## The maximum zone-centre phonon frequency without LO shift of crystals that contain cadmium compared with a target value

The task is to find, among 16 crystals that contain cadmium, one with a maximum zone-centre phonon frequency without LO shift of 136.7 cm⁻¹, to within 20.0 cm⁻¹. Each candidate is calculated separately with PET-MAD-S 1.6 in UPET 0.3.1.

The table below lists each candidate with its mean atomic mass, which is known in advance.

| candidate | structure | mean atomic mass (u) |
|---|---|---|
| Cd3Hg2SeS4 | R3m | 95 |
| CdPd2 | P6_3/mmc | 108 |
| Ga4CdSb4Se | R3m | 96 |
| Cd2HgTe2Se | P3m1 | 127 |
| Be2Cd2Te3Se | R3m | 88 |
| CaCdPF | P4/nmm | 51 |
| CdGeN2 | R3m | 53 |
| Cd2Bi2O7 | C2/m | 69 |
| MgZn2CdS4 | P3m1 | 49 |
| Zr2CdPbS6 | Pmm2 | 69 |
| La2MgCdAg4 | P4/mmm | 106 |
| RbCd2AsS | I-4m2 | 83 |
| La2CdPd4Pb | P-3m1 | 128 |
| Cd6TeSe3S2 | P3m1 | 92 |
| Zn2CdHg2S5 | Imm2 | 80 |
| Cd2AsCl | R3m | 84 |

For crystals that contain cadmium, previous results suggest a simple guide: where the mean atomic mass is higher, the maximum zone-centre phonon frequency without LO shift is mostly lower. The candidates are picked with this in mind.

The search starts with CdGeN2, which gives 847.4 cm⁻¹.

That is too high, so the next candidate has a higher mean atomic mass: La2CdPd4Pb, with 128 u. It gives 144.3 cm⁻¹.

This is close enough to 136.7 cm⁻¹, so this crystal is the answer to the search.